Searching crystals of space group R3m that contain oxygen for a crystal with a given density of states near the Fermi level

Among 13 crystals of space group R3m that contain oxygen, the search looks for one with a density of states near the Fermi level of 0.303 states/eV per atom, within 0.020 states/eV per atom. Each candidate is calculated separately with r2SCAN in the unnamed code. The table below gives the known mean atomic mass for every candidate.

| candidate | mean atomic mass (u) |
|---|---|
| HgO | 108 |
| BaTa3O6 | 78 |
| ZrNbSn2O6 | 52 |
| ZnCuO2 | 40 |
| BaNb3O6 | 51 |
| TiCuO2 | 36 |
| KLiBi2O6 | 56 |
| TiWCO | 65 |
| HgGeSnO | 102 |
| LiTiO2 | 22 |
| NaMoSO | 42 |
| Ga2CO | 42 |
| InCuO2 | 53 |

In crystals of space group R3m that contain oxygen, the density of states near the Fermi level is mostly lower when the mean atomic mass is higher, as earlier results show. The search uses this trend to pick candidates. First calculated is HgO. Its density of states near the Fermi level comes out as 0.075 states/eV per atom. The result lies below the target. Next is BaTa3O6, whose mean atomic mass of 78 u is lower, and the calculation gives 0.317 states/eV per atom. The value meets the target 0.303 states/eV per atom within the tolerance, so this crystal is the result of the search.